## Strain along [100] under uniaxial stress as a handle on the transverse strain of AlGaIn4P6 (Pm)

So, for AlGaIn4P6 (Pm), we're looking for the strain along [100] under uniaxial stress where the transverse strain comes out at 0.890 %, within 0.080 %. Each run is a PET-MAD-S 1.6 calculation in UPET 0.3.1. The runs available to us cover -3, -1.5, +1.5 and +3 %, and nothing in between.

We start at +3 % and get -0.759 %.

Here is the reasoning. The value is too low, and a crystal that is stretched in one direction usually shrinks across it. Following that, we pick -1.5 % and get 0.434 %.

From a linear estimate based on the last two runs, the target should be near -3.2 %, so the next run is at -3 %, the nearest available, giving 0.856 %.

Close enough to 0.890 %, and the search ends after three runs.

Now lining up the runs in the order they were made gives the following table.

\begin{tabular}{lr}
\hline
strain (\%) & transverse strain (\%) \\
\hline
3 & -0.759 \\
-1.5 & 0.434 \\
-3 & 0.856 \\
\hline
\end{tabular}